# Band gap of AlP (wurtzite) as a function of share of P replaced by As

For AlP (wurtzite), I searched for the share of P replaced by As that gives a band gap of 2.368 eV, within 0.002 eV. The runs used HSEsol in the unnamed plane-wave code. The structures were not relaxed with the method used here. That step was done with PBE. The settings available to me are 0, 33.3, 66.7, 83.3 and 100 %, and nothing in between.

I started at 33.3 %. That gives 2.497 eV.

The value is above the target. With a single run the direction is unclear, so I tried 0 %. That gives 2.595 eV.

The linear estimate from the last two runs is about 77 %. I used 83.3 %, the closest setting, and got 2.368 eV.

This is close enough to 2.368 eV. The search ends after three runs.